**Tuning the change in volume per atom of SiO2 (P6_322) through the pressure**

At which pressure does the change in volume per atom of SiO2 (P6_322) come to −9.052 %, within 0.500 %? Calculations with MACE-MPA-0 in MACE answer this. Results are available for 2, 4, 6 and 8 GPa, and nowhere in between.

The first run, at 6 GPa, gives −12.327 %. This is too low, and one run does not show which way to go, so a second run follows at 2 GPa. It gives −4.985 %. Following a straight line through the last two points, the target should be reached near 4.2 GPa. At 4 GPa, the closest available setting, the result is −9.119 %. Since this lies within the tolerance of the target, no further runs are needed.